A value of the share of Zn replaced by Be is looked for at which the bulk modulus of ZnSe (zinc blende) lies within 0.7 GPa of 79.0 GPa. The calculations are done in VASP with PBEsol. Calculations can be run only at the following settings: 0, 25, 50, 75 and 100 %.

To begin with, a calculation is made at 75 %. It gives 75.8 GPa. Since the value is too low and the right direction is not yet known, a second run is made at 100 %. This gives 79.5 GPa. The required accuracy has been reached, and the search is finished with two runs.